We have 9 crystals of space group P4/nmm and want one with an effective electron mass of 0.242 mₑ, give or take 0.010 mₑ. Each candidate gets its own LDA calculation in GPAW 26.7.0. We take the structures as relaxed with PBEsol and do not relax them again. The following table collects the band gap of each candidate, as known from earlier calculations.

| candidate | band gap (eV) |
|---|---|
| Li2TiGeO5 | 3.5 |
| NaCaSb | 0.9 |
| BaCdAsF | 0.8 |
| BaCuSeF | 1.3 |
| BaCuTeF | 0.9 |
| SrClF | 5.6 |
| BaCuSF | 1.5 |
| CsRbSCl6 | 2.1 |
| LiBeP | 1.4 |

For crystals of space group P4/nmm, earlier results link the two properties: where the band gap is larger, the effective electron mass is mostly larger too. That pattern steers the search.

LiBeP goes first, with an effective electron mass of 0.335 mₑ. Since the value lies above the target, we choose BaCuSeF for its smaller band gap, 1.3 eV. Its result is 0.414 mₑ. The value for BaCuSeF moves the wrong way. Other factors besides the band gap are at work, so we keep searching. Since the value lies above the target, we choose NaCaSb for its smaller band gap, 0.9 eV. Its result is 0.433 mₑ. NaCaSb goes the wrong way, which shows that the band gap alone does not decide the outcome. We carry on. To bring the value down, we try BaCdAsF, with a band gap of 0.8 eV, which is smaller. It returns 0.239 mₑ. The result meets the target of 0.242 mₑ, so this crystal is the answer.